# A target lattice parameter a among crystals with the cubic perovskite structure that contain oxygen

We have 10 crystals with the cubic perovskite structure that contain oxygen and want the one whose lattice parameter a is 3.9019 Å, give or take 0.0090 Å. Using r2SCAN+rVV10 in the unnamed plane-wave code, we compute the lattice parameter a candidate by candidate.

Each candidate's mean atomic mass is known in advance, and the table lists it.

```
candidate  mean atomic mass (u)
NbPbO3                     69.6
SrTiO3                     36.7
AlGaO3                     28.9
TiSnO3                     42.9
PbZrO3                     69.3
PbTiO3                     60.6
CaTiO3                     27.2
BaTiO3                     46.6
SrVO3                      37.3
SnPbO3                     74.8
```

Earlier results give a guide for crystals with the cubic perovskite structure that contain oxygen: when the mean atomic mass is higher, the lattice parameter a is mostly larger as well. Starting with SnPbO3, we get 4.0632 Å. Too high, so we move to a lower mean atomic mass and try PbTiO3 (60.6 u), which gives 3.9240 Å. Above the target, so we choose BaTiO3, whose mean atomic mass of 46.6 u is lower, and obtain 3.9825 Å. BaTiO3 does not follow the rule of thumb, as its result lies further from the target. So the mean atomic mass alone does not settle it, and we continue. Since the result is above the target, we pick SrVO3, with a lower mean atomic mass of 37.3 u. Result: 3.8301 Å. A straight line through the last two results puts the target at a mean atomic mass of about 41.7 u. Of those left, TiSnO3 comes nearest (42.9 u), and it gives 3.9055 Å. So this is the crystal we wanted, and the search ends here.